The biaxial strain in the (001) plane at which CdZnS2 (P-4m2) reaches a target mean nearest-neighbour distance

We ask at which biaxial strain in the (001) plane the mean nearest-neighbour distance of CdZnS2 (P-4m2) reaches 2.394 Å, within 0.001 Å. We answer this with PBEsol calculations in Quantum ESPRESSO. Calculations are available only at -2.4, -1.2, 0, +1.2 and +2.4 %.

Our first run uses 0 % and returns 2.380 Å. The result to date is too low. The next step follows from the fact that stretching a crystal usually moves its atoms apart. Setting +1.2 % gives 2.387 Å. Fitting a straight line to the last two points gives roughly +2.4 %. The nearest setting we can use is +2.4 %. It returns 2.394 Å. The target, 2.394 Å, is thus met within the tolerance. In total the search took three runs.